The aim is a density of 6.813 g/cm³ (tolerance 0.020 g/cm³) for ZnSnO3 (R3c), to be reached by adjusting the biaxial strain in the (11-20) plane. All runs are carried out with the unnamed plane-wave code at the PBEsol level. The available settings are restricted to 0, +1, +2 and +3 %.

The first run, at 0 %, gives 6.841 g/cm³. A value that is too high has been obtained up to this point. Given that stretching a crystal usually lowers its density, the next run is made at +2 %. The result is 6.691 g/cm³. As the target is enclosed by the runs at 0 % and +2 %, the intermediate setting +1 % is chosen. It gives 6.765 g/cm³. A setting that meets the tolerance is not found. The target, 6.813 g/cm³, is bracketed by the results for the neighbouring settings 0 % and +1 %. The closer of these is 0 %, which gives 6.841 g/cm³. An estimate of about +0.4 % for the setting that would reach the target is obtained by linear interpolation.